### Crystals that contain molybdenum screened for a target density of states near the Fermi level

Which of the 13 crystals that contain molybdenum reaches a density of states near the Fermi level of 0.45 states/eV per atom, within 0.03 states/eV per atom? The candidates are calculated in turn with PBE, using GPAW 26.7.0. All structures were first relaxed with r2SCAN, and the calculations were then performed on them. The candidates and their known mean atomic mass are as follows.

<table>
<tr><th>candidate</th><th>mean atomic mass (u)</th></tr>
<tr><td>TiTaWMo (Pmmn)</td><td>127.15</td></tr>
<tr><td>TiTaNbMo3 (Cmm2)</td><td>101.60</td></tr>
<tr><td>WMo3N4 (P-3m1)</td><td>65.96</td></tr>
<tr><td>NbMoCN (P3m1)</td><td>53.72</td></tr>
<tr><td>Al2WMo (C2/m)</td><td>83.44</td></tr>
<tr><td>IrMoO5 (Amm2)</td><td>52.60</td></tr>
<tr><td>HfMoS4 (Cmmm)</td><td>67.11</td></tr>
<tr><td>ZrMoSi2 (Pmm2)</td><td>60.84</td></tr>
<tr><td>ZrHfMo2N4 (Pmm2)</td><td>64.71</td></tr>
<tr><td>TaMo3 (R-3m)</td><td>117.20</td></tr>
<tr><td>MoSnS4 (Cmmm)</td><td>57.15</td></tr>
<tr><td>ZrMoSiGe (Pmmm)</td><td>71.97</td></tr>
<tr><td>HfMoN2 (P-6m2)</td><td>75.61</td></tr>
</table>

Since earlier results for crystals that contain molybdenum show that a higher mean atomic mass mostly comes with a higher density of states near the Fermi level, the candidates are chosen with this in mind.

The first candidate is WMo3N4, and its density of states near the Fermi level comes out as 0.37 states/eV per atom.

Since the value lies below the target, HfMoN2 follows, with its higher mean atomic mass of 75.61 u. It yields 0.43 states/eV per atom.

Since this is within the tolerance, this crystal is the one that was looked for.